## Tuning the minimum optical phonon frequency of CoTe (NiAs type) by biaxial strain in the (0001) plane

I ask at which biaxial strain in the (0001) plane the minimum optical phonon frequency of CoTe (NiAs type) reaches 78.8 cm⁻¹, within 1.0 cm⁻¹, and answer it with MACE-MPA-0 calculations in MACE. The available settings are limited to -1.5, -0.75, 0, +0.75 and +1.5 %. No other settings can be run.

Beginning with +0.75 %, I get 63.6 cm⁻¹. The value is below the target. A single run does not tell me the direction, so I try 0 % next and get 68.8 cm⁻¹.

A straight line through the last two runs reaches the target at about -1.44 %. The nearest setting available is -1.5 %, which gives 78.6 cm⁻¹. The result falls inside the tolerance, and I stop the search at this point.

The following table collects the runs I have described, kept in the order I ran them.

```
strain (%)  min. optical phonon at Γ (cm⁻¹)
0.75                                   63.6
0                                      68.8
-1.5                                   78.6
```